This part of the data set asks at which biaxial strain in the (010) plane the volume per atom of W6Mo (Fmmm) reaches 15.79 Å³, within 0.04 Å³. The answer comes from calculations with PBE in SIESTA. Calculations exist at -2, -1, 0, +1 and +2 %. Settings in between were not run.

The first setting tried is 0 %, and the result is 16.17 Å³. The value so far is too high. Since stretching a crystal usually gives it more volume, the next run uses -1 %, which gives 15.99 Å³. A straight line through the last two runs reaches the target at about -2.1 %. The nearest available setting is -2 %, which gives 15.80 Å³. Since this falls within the tolerance, the search is complete.